# Tuning the mean nearest-neighbour distance of NiTe (NiAs type) by strain along [0001] under uniaxial stress

At what strain along [0001] under uniaxial stress does NiTe (NiAs type) have a mean nearest-neighbour distance of 2.586 Å, to within 0.002 Å? I find out with calculations in VASP, using PBEsol. I can only run calculations at the following settings: -3, -2, -1 and 0 %.

I start at 0 % and obtain 2.612 Å.

I next try −1 %, because the current value is too high and stretching a crystal usually moves its atoms apart. The run gives 2.599 Å.

Drawing a straight line through the two latest results, I expect the target at roughly −2.0 %. The nearest setting I can use is −2 %. It gives 2.586 Å.

With this value inside the tolerance, the search is complete after three runs.